We look for a crystal among 12 crystals of space group P6_3/mmc whose band gap is 0.88 eV, to within 0.08 eV. Candidates are calculated one by one with LDA in ABINIT 10.8.3. The crystal structures were relaxed beforehand with a different method, PBE.

The mean atomic mass of each candidate is already known and is listed below.

| candidate | mean atomic mass (u) |
|---|---|
| RbMgCl3 | 43 |
| NaBiO2 | 66 |
| LiBeSb | 46 |
| LiBeAs | 30 |
| LiBeBi | 75 |
| TaC | 96 |
| ScAgO2 | 46 |
| Hf2SN2 | 83 |
| Ge | 73 |
| Pt2Si3 | 95 |
| Sn | 119 |
| AgBiO2 | 87 |

Among crystals of space group P6_3/mmc, a higher mean atomic mass has mostly gone with a smaller band gap in earlier results. We use this to pick the next candidate. Starting with Pt2Si3, we obtain 0.00 eV. The value lies below the target. The next candidate, LiBeBi, has a lower mean atomic mass of 75 u and yields 0.84 eV. This crystal meets the target of 0.88 eV, and the search stops after two runs.